# Screening crystals that contain cobalt for a chosen Fermi velocity

I searched 8 crystals that contain cobalt for one with a Fermi velocity of 2.12 ×10⁵ m/s, allowing 0.07 ×10⁵ m/s either way. The Fermi velocity of each candidate came from a separate PBEsol calculation in ABINIT. The crystal structures themselves had been relaxed beforehand with a different method, PBE. The mean atomic mass of every candidate was known beforehand. Here it is:

| candidate | structure | mean atomic mass (u) |
|---|---|---|
| CoBC | P-6m2 | 27.3 |
| TaAlCo2 | P4/mmm | 81.4 |
| HfCo | CsCl type | 118.7 |
| TaCoRhIr | Pmmm | 133.8 |
| TaCo3 | Cu3Au type | 89.4 |
| TaCoIrRu | Pmmm | 133.3 |
| TiCo | CsCl type | 53.4 |
| TiVMnCo | P4mm | 53.2 |

Earlier results for crystals that contain cobalt show that those with a higher mean atomic mass mostly have a higher Fermi velocity. That gives a sensible way to choose which candidate to try.

Starting with TaAlCo2, the calculated Fermi velocity is 3.61 ×10⁵ m/s.

Too high, so the next choice is a crystal whose mean atomic mass is lower. That is CoBC, at 27.3 u, and it comes out at 1.88 ×10⁵ m/s.

This is less than the target, which points toward a higher mean atomic mass. TiVMnCo, with 53.2 u, gives 2.16 ×10⁵ m/s.

That is close enough to 2.12 ×10⁵ m/s, so the search stops with this crystal.